Searching crystals of space group Cmmm for the desired formation energy

Which of 11 crystals of space group Cmmm has a formation energy of -2.6169 eV/atom, within 0.0800 eV/atom? The candidates were calculated one at a time with PBE in VASP to answer this. The table below lists the mean nearest-neighbour distance of each candidate, as known from earlier calculations.

| candidate | mean nearest-neighbour distance (Å) |
|---|---|
| Ti3Mn | 2.4982 |
| NbIrW2O8 | 1.9881 |
| TaWGe4 | 2.7400 |
| Zr3TiN4 | 2.2386 |
| IrSO | 2.1270 |
| HfV3O8 | 1.9441 |
| LaGa2Pd | 2.7349 |
| ZrTa | 2.9504 |
| GaAgO2 | 1.9998 |
| TaCr | 2.6163 |
| TaIrO4 | 2.0176 |

The choice of candidates was guided by a trend seen earlier for crystals of space group Cmmm: where the mean nearest-neighbour distance is larger, the formation energy is mostly higher as well.

1. Starting with IrSO, the calculation yields -0.3835 eV/atom.
2. Since the result lies above the target, the next candidate has a smaller mean nearest-neighbour distance. It is NbIrW2O8, at 1.9881 Å, and it gives -1.8060 eV/atom.
3. The value is too high, which points to a crystal with a smaller mean nearest-neighbour distance, and HfV3O8, whose mean nearest-neighbour distance is 1.9441 Å, yields -2.6210 eV/atom.

This is the crystal the search was looking for, so no further candidates were examined.